At which share of Ag replaced by Na does the density of AlAg2BS4 (I-4) reach 2.7 g/cm³, within 0.1 g/cm³? We answer this with MACE-MPA-0 calculations in MACE. The calculations can be set up for the following settings and no others: 0, 25, 50, 75 and 100 %.

Starting at 0 % gives 4.2 g/cm³. The first result, taken at an end of the range, was too high. This leaves only one direction open. Running with 50 % gives 3.1 g/cm³.

The linear estimate from the last two runs is about 68 %. We use the closest setting, 75 %, and get 2.7 g/cm³. This meets the target of 2.7 g/cm³ within the tolerance, and the search stops.